Calculations with rev-vdW-DF2, run in VASP, are used to locate the biaxial strain in the (0001) plane at which the mean nearest-neighbour distance of BN (P6_3/mmc) comes to 1.43 Å, with a tolerance of 0.01 Å. Calculations are available at -3, -1.5, 0, +1.5 and +3 % and at no other settings.

The first run, at 0 %, gives 1.45 Å. The value so far is too high. Since stretching a crystal usually moves its atoms apart, the next setting is −3 %, which gives 1.41 Å. Drawing a straight line through the two latest points, one expects the target at roughly −1.5 %. At −1.5 %, the nearest setting available, the calculation gives 1.43 Å. That is close enough to the target of 1.43 Å, so no further run is needed.